A crystal with the wanted elastic constant C12 among crystals of space group P-6m2

Question: which of 12 crystals of space group P-6m2 has an elastic constant C12 of 51.9 GPa, within 2.0 GPa? The elastic constant C12 is calculated for one candidate at a time, with PBE+D3(BJ) in the unnamed plane-wave code. Each candidate already has a calculated volume per atom. These are:

```
candidate  volume per atom (Å³)
TiNbS4                   18.524
WMoTe2Se2                21.884
WMoSe4                   19.789
GaInS2                   23.889
WTeSe                    21.959
Al2SeS                   22.980
WMoSe2S2                 18.512
HfTaSe4                  22.151
AlBPN                    14.082
LuNbSe4                  23.301
WTeS                     20.549
WMoS4                    17.372
```

Earlier results for crystals of space group P-6m2 show that those with a larger volume per atom mostly have a lower elastic constant C12. This guides the choice.

Starting with Al2SeS, the elastic constant C12 comes out at 27.0 GPa. To bring the value up, WTeS is chosen (volume per atom 20.549 Å³, smaller). Result: 51.5 GPa. This is the crystal that was looked for, so the search stops here.